### Volume per atom of Ba2CaWO6 (Fm-3m) as a function of biaxial strain in the (001) plane

The aim is the biaxial strain in the (001) plane giving Ba2CaWO6 (Fm-3m) a volume per atom of 14.57 Å³, within 0.04 Å³, found by PBEsol calculations in VASP. Results are available solely for -1.6, -0.8, 0, +0.8 and +1.6 %.

A first calculation at 0 % yields 14.75 Å³.

With the current value too high, the search moves to -0.8 %, because stretching a crystal usually gives it more volume. This setting gives 14.57 Å³.

This is within the tolerance of the target, and the search ends.